Goal: the biaxial strain in the (001) plane at which the volume per atom of Fe5Ni4Pt3 (Pm) reaches 11.620 Å³, within 0.030 Å³. Calculations with EAM in LAMMPS answer this. Runs are possible only at -2.4, -1.2, 0, +1.2 and +2.4 %.

We start at 0 % and obtain 11.671 Å³. The value so far is too high. Since stretching a crystal usually gives it more volume, the next run used -2.4 %, which gave 11.405 Å³. The target is bracketed by -2.4 % and 0 %. At -1.2 %, between them, the result is 11.530 Å³. Outcome: no suitable setting. The results for the neighbours -1.2 % and 0 % enclose 11.620 Å³, both outside the tolerance. 0 % is closest, giving 11.671 Å³. The line through both results meets the target at roughly -0.4 %.

Each run from this report appears below in the sequence in which it was made.

```
strain (%)  volume per atom (Å³)
0                         11.671
-2.4                      11.405
-1.2                      11.530
```